This search covers 9 crystals that contain silicon. The target minimum direct gap is 1.00 eV, with a tolerance of 0.20 eV. One candidate at a time is calculated with TASK, using GPAW. The structures used here were not relaxed with the same method. Their relaxation had been done with PBEsol. Before the search, the mean atomic mass is known for all candidates. Here are the values.

| candidate | mean atomic mass (u) |
|---|---|
| Si7Sn (P-4m2) | 39.41 |
| SiSn (P6_3/mmc) | 73.40 |
| SiGe (zinc blende) | 50.36 |
| ZrPtSi (half-Heusler) | 104.80 |
| HfSiO4 (Cmmm) | 45.10 |
| SiO2 (rutile) | 20.03 |
| TiPtSi (half-Heusler) | 90.34 |
| HfSi2SnO8 (Pmmm) | 40.11 |
| SiC (zinc blende) | 20.05 |

Earlier results for crystals that contain silicon help here. In them, mean atomic mass and minimum direct gap mostly move in opposite directions. The choice of candidate follows from this.

The first crystal tried is HfSi2SnO8. The result is 3.53 eV. This is above the target. A higher mean atomic mass should help. SiSn has a mean atomic mass of 73.40 u, and its result is 0.94 eV. The value meets the target of 1.00 eV. The search ends with this crystal.